Lattice parameter a across crystals with the rock-salt structure: locating a match

Goal: a lattice parameter a of 4.336 Å, with a tolerance of 0.070 Å. Candidates: 13 crystals with the rock-salt structure. Method: PET-OMat-S in UPET 0.3.1, one crystal per run. For all candidates, the mean atomic mass is available beforehand:

```json
[
  {"candidate": "MoN", "mean atomic mass (u)": 54.98},
  {"candidate": "InTe", "mean atomic mass (u)": 121.21},
  {"candidate": "FeTe", "mean atomic mass (u)": 91.72},
  {"candidate": "FeAs", "mean atomic mass (u)": 65.38},
  {"candidate": "PtTe", "mean atomic mass (u)": 161.34},
  {"candidate": "LaSe", "mean atomic mass (u)": 108.94},
  {"candidate": "ZnSe", "mean atomic mass (u)": 72.18},
  {"candidate": "HfAs", "mean atomic mass (u)": 126.71},
  {"candidate": "DyBi", "mean atomic mass (u)": 185.74},
  {"candidate": "ZnO", "mean atomic mass (u)": 40.69},
  {"candidate": "CuO", "mean atomic mass (u)": 39.77},
  {"candidate": "ZrN", "mean atomic mass (u)": 52.62},
  {"candidate": "GdN", "mean atomic mass (u)": 85.63}
]
```

In earlier results on crystals with the rock-salt structure, mean atomic masses and lattice parameters a mostly rise together: a higher mean atomic mass, a larger lattice parameter a. That guides the choice.

A first run on GdN returns a lattice parameter a of 4.990 Å.

Too high. A crystal with a lower mean atomic mass comes next: ZnO, at 40.69 u. It gives 4.341 Å.

The search ends here, after two runs. This crystal is the one sought.